For NaMgAs (P4/nmm), the density depends on the pressure. This search finds the pressure that gives a density of 2.994 g/cm³, within 0.009 g/cm³. The calculations are done with PET-OMAD-S in UPET. Runs are possible only at the following settings: 0, 0.5, 1 and 2 GPa.

A first calculation is made at 0 GPa. It returns 2.970 g/cm³.

The current value is too low. It is known that pressure raises the density. The search therefore moves to 0.5 GPa, which gives 3.014 g/cm³. The results for the neighbouring settings 0 GPa and 0.5 GPa enclose the target of 2.994 g/cm³. Both lie outside the tolerance. The workflow reports 0.5 GPa as the closest, with 3.014 g/cm³. A straight line through the two results crosses the target at about 0.27 GPa.